# Which biaxial strain in the (0001) plane sets the maximum zone-centre phonon frequency without LO shift of GaSe (P-6m2) to a given value

Target: maximum zone-centre phonon frequency without LO shift of GaSe (P-6m2) equal to 266.2 cm⁻¹ within 1.0 cm⁻¹, varying biaxial strain in the (0001) plane. Method SevenNet-0+D3(BJ), code SevenNet. There are no runs outside 0, +1.2, +2.4 and +3.6 %, so intermediate settings cannot be checked.

I began at 0 % and got 285.1 cm⁻¹. Too high at the extreme setting means the remaining settings are all on one side. The next run uses +2.4 % and returns 272.9 cm⁻¹.

Fitting a line through the last two results puts the target near +3.7 %. I ran the nearest setting, +3.6 %: 265.9 cm⁻¹. That is within the tolerance of the target, so the search stops here after three runs.